Calculations with PBEsol, run in Quantum ESPRESSO, are used to find the pressure at which AlCoCu (Imma) has a lattice parameter a of 4.561 Å to within 0.004 Å. Calculations are restricted to 0, 4, 8 and 12 GPa, with no values in between.

The search starts at 8 GPa, which gives 4.530 Å. The value so far is too low. Since pressure usually shortens the lattice parameters, the next setting is 0 GPa, which gives 4.593 Å. By a linear estimate the target lies at about 4.1 GPa. The nearest setting is 4 GPa, and it returns 4.559 Å. This is within the tolerance, so the search ends.